Search over pressure for a chosen mean nearest-neighbour distance of Mg3TeSeS (P3m1)

For Mg3TeSeS (P3m1), the pressure is varied until the mean nearest-neighbour distance reaches 2.5069 Å within 0.0020 Å. All runs use PET-MAD-S 1.6+D3(BJ) in UPET. Calculations can be performed at 0, 0.5, 1 and 2 GPa only.

A first calculation at 0 GPa gives 2.5382 Å.

It is known that pressure usually brings the atoms closer together. As the value so far is too high, 1 GPa is the appropriate next setting. It yields 2.5218 Å.

The last two runs define a straight line that meets the target at about 1.91 GPa. The nearest possible setting, 2 GPa, yields 2.5066 Å.

This is within the tolerance of the target, and the search ends after three runs.